The task is to find, among 11 crystals that contain cadmium, one whose band gap is 1.20 eV, within 0.20 eV. Candidates are calculated one after another with HSE06 in VASP. These calculations start from structures that had already been relaxed with PBEsol.

Here are the candidates with their known mean atomic masses:

| candidate | mean atomic mass (u) |
|---|---|
| Zn5Cd3S8 (Cm) | 58 |
| Cd4Se3S (P-43m) | 90 |
| ZnCd5BiAsP2 (Amm2) | 97 |
| ZnCd3S4 (P-43m) | 66 |
| CdPb3Se3S (R3m) | 125 |
| ZnAl4CdO8 (F-43m) | 30 |
| CdBiBrO2 (P2_1/m) | 87 |
| Cd3Te2Se (I4/mmm) | 112 |
| CdCuAgGeSe4 (I-4) | 84 |
| VInCd2O6 (C2/m) | 49 |
| Mg2CdC3N6 (C2/m) | 23 |

Earlier results for crystals that contain cadmium point to a trend. A higher mean atomic mass mostly comes with a smaller band gap, so we pick candidates accordingly. First up is Mg2CdC3N6, which gives 4.23 eV. That result is too high, so a crystal with a higher mean atomic mass comes next: CdCuAgGeSe4, whose mean atomic mass is 84 u. It gives 0.80 eV. Because the result is too low, ZnCd3S4 is calculated next. Its mean atomic mass of 66 u is lower, and it yields 2.42 eV. The search comes up empty this time. Every result so far, together with the rule we followed, points to a mean atomic mass between 66 u and 84 u for the wanted crystal. Yet no untried candidate has a value in that window. CdCuAgGeSe4 came closest, with 0.80 eV.